We searched for the thickness of a film with (100) faces that brought the minimum direct gap of SiGeN2O (P2_1) to 5.149 eV, within 0.020 eV, using PBE0@PBE calculations performed with GPAW 26.7.0. The geometries used here were taken from earlier relaxations with PBE. The grid of settings comprised 4.8, 9.7, 14.5 and 19.3 Å only.

A first calculation was made at 19.3 Å and gave 5.283 eV. A value that was too high came from the first run, which used an extreme setting. The remaining settings all lay on one side, so 9.7 Å was taken next, with a result of 5.142 eV. This agreed with the target of 5.149 eV within the tolerance, and no more runs were needed after two runs.